Searching crystals that contain tin for a chosen effective electron mass

We ask which of 14 crystals that contain tin has an effective electron mass of 0.443 mₑ, within 0.010 mₑ. The effective electron mass is calculated with PBE in SIESTA, one candidate at a time. The crystal structures entering these calculations had been relaxed with r2SCAN in a prior step.

The minimum direct gap of every candidate is already known from earlier calculations and is collected below.

| candidate | structure | minimum direct gap (eV) |
|---|---|---|
| HfSnSO2 | P4/mmm | 0.71 |
| Zr3SnPb2O9 | P-3m1 | 2.25 |
| ZrHfSn2O6 | P4mm | 2.09 |
| SrSn2PbO6 | P4/mmm | 2.00 |
| Si5SnC6 | C2 | 1.52 |
| Hf3SnO8 | P-4m2 | 2.64 |
| WSnO4 | Pnna | 1.24 |
| Mg2GeSnO6 | R3 | 2.67 |
| Ba4Sn5PbO15 | P4/mmm | 1.19 |
| SrCaSn2O6 | P4/mmm | 2.28 |
| Hf2SnPbO6 | Amm2 | 2.44 |
| HfSn5N8 | I-4 | 0.41 |
| Zn2SiSnO6 | R3 | 2.67 |
| Sr3Hf2SnO9 | P4/mmm | 3.26 |

Earlier results give a useful pointer here: among crystals that contain tin, those with a larger minimum direct gap tend, in most cases, to have a larger effective electron mass as well.

The first candidate is Zr3SnPb2O9, and its effective electron mass comes out as 0.306 mₑ.

That falls short of the target, which points to a larger minimum direct gap. The next candidate is Hf2SnPbO6 (2.44 eV), and it yields 0.348 mₑ.

As the value is too low, the next candidate should have a larger minimum direct gap. For Hf3SnO8, with 2.64 eV, the calculation gives 0.444 mₑ.

This meets the target: Hf3SnO8 has a value of 0.444 mₑ, and the search is complete after three runs.